## A crystal with the wanted change in volume per atom among lead-doped crystals

The question was which of these 12 lead-doped crystals has a change in volume per atom of 3.03 %, give or take 0.07 %. I ran the candidates one by one with MACE-MPA-0 in MACE 0.3.16. Below is what earlier calculations give for the distance to the site's neighbours of each candidate.

```
candidate  crystal structure                      defect  mean distance to neighbours (Å)
SrIn2As2            P6_3/mmc  Pb-doped, cell of 30 atoms                             2.89
ScAl2GaN4              P-42m  Pb-doped, cell of 32 atoms                             2.25
GaP              zinc blende  Pb-doped, cell of 32 atoms                             2.66
Lu3GaO6                  R-3  Pb-doped, cell of 40 atoms                             2.18
In3Sb2As                P3m1  Pb-doped, cell of 24 atoms                             2.91
HfSiO4              I4_1/amd  Pb-doped, cell of 36 atoms                             2.27
ScGaIn2O6                 R3  Pb-doped, cell of 40 atoms                             2.23
Sc6TeO12                 R-3  Pb-doped, cell of 38 atoms                             2.25
YSc2InN4               I-4m2  Pb-doped, cell of 32 atoms                             2.44
InAlN2                    Cm  Pb-doped, cell of 36 atoms                             2.24
Al3AsP2                 Imm2  Pb-doped, cell of 30 atoms                             2.68
AgSbTe2                 R-3m  Pb-doped, cell of 28 atoms                             3.18
```

I chose by distance to the site's neighbours. In earlier results for lead-doped crystals, crystals with a larger distance to the site's neighbours mostly have a smaller change in volume per atom.

Pb-doped AgSbTe2 came first, with a result of 2.86 %. Too low. Next was Pb-doped In3Sb2As, with a smaller distance to the site's neighbours of 2.91 Å. The result was 1.20 %. The rule of thumb failed for Pb-doped In3Sb2As. Its result moved away from the target, so distance to the site's neighbours doesn't decide everything. The search went on. A smaller distance to the site's neighbours should raise the result. Candidate Pb-doped Lu3GaO6 (2.18 Å) gives 3.46 %. From the last two results, a linear estimate suggests a distance to the site's neighbours of about 2.32 Å. So I ran Pb-doped HfSiO4, whose distance to the site's neighbours of 2.27 Å is closest. That gave 1.77 %. The last two results, on a straight line, call for a distance to the site's neighbours near 2.20 Å. Among the remaining crystals, Pb-doped ScGaIn2O6 is closest with 2.23 Å. Its result was 3.02 %. This one fits, so I stopped here.